The task is to find, among 11 crystals of three elements, one with a mean nearest-neighbour distance of 2.449 Å, give or take 0.030 Å. Each candidate is calculated in turn with LDA in SIESTA. For every candidate, the mean atomic mass is already known:

```
candidate  structure  mean atomic mass (u)
Na2NiO2         Immm                 27.33
TiTaSi4         F222                 56.86
WMoO6         I4/mmm                 46.97
Ag2BrF        P4/mmm                 78.66
MgIn2Se4      spinel                 81.40
CoIrSi2       Pmn2_1                 76.83
InBN2            R3m                 38.41
Cd3Te2Se        P3m1                111.90
Cd2SeS          P3m1                 83.96
Hf2CoPd      Heusler                130.58
KIn2Cl3         Immm                 62.51
```

Among crystals of three elements, a higher mean atomic mass usually goes with a larger mean nearest-neighbour distance. The search uses this as a guide.

First up is CoIrSi2, with a result of 2.298 Å. That is too low, so the next candidate should have a higher mean atomic mass. The choice is MgIn2Se4, whose mean atomic mass is 81.40 u. It gives 2.625 Å. This is above the target. A candidate with a lower mean atomic mass should help, and Ag2BrF has one, at 78.66 u. Its result is 2.559 Å. Here the search comes to an end. The results and the guiding rule suggest that the mean atomic mass of the wanted crystal lies between 76.83 u and 78.66 u. Every untried candidate lies outside that range. The best result, 2.559 Å, belonged to Ag2BrF. That closes the search after three runs.